Using PBE+D3(BJ) in GPAW, we look for the biaxial strain in the (0001) plane that brings the volume per atom of CaPb2I6 (P3m1) to 40.7 Å³, with a tolerance of 0.1 Å³. The available settings are limited to -0.75, 0, +0.75 and +1.5 %.

Our first try is at +1.5 %, which gives 41.7 Å³.

Our current value is too high, and stretching a crystal usually gives it more volume. The search therefore moves to 0 %, which gives 41.1 Å³.

From a straight line through the previous two runs, the estimate is about -1.00 %. The next run is at -0.75 %, as near to it as we can get, giving 40.7 Å³.

This is close enough to the target, and no further runs are needed.

To close this part, the table below shows each of the runs in turn, in the order they were made.

\begin{tabular}{lr}
\hline
strain (\%) & volume per atom (Å³) \\
\hline
1.5 & 41.7 \\
0 & 41.1 \\
-0.75 & 40.7 \\
\hline
\end{tabular}